Using UPET 0.3.1 and PET-OMat-S, a series of runs was performed on GaBAs2 (R3m) to locate the biaxial strain in the (0001) plane at which its volume per atom equals 18.91 Å³ within 0.03 Å³. The setting may take the values 0, +0.8, +1.6 and +2.4 % and no others.

The search begins at 0 %, where the result is 18.68 Å³.

The result up to this point is too low. Given that stretching a crystal usually gives it more volume, the setting +1.6 % is taken next, and it gives 19.14 Å³.

According to a straight line through the last two values, the target should be met at roughly +0.80 %. The run at +0.8 %, the nearest setting available, gives 18.91 Å³.

As this lies within the tolerance around the target value, 18.91 Å³, the search stops here after three runs.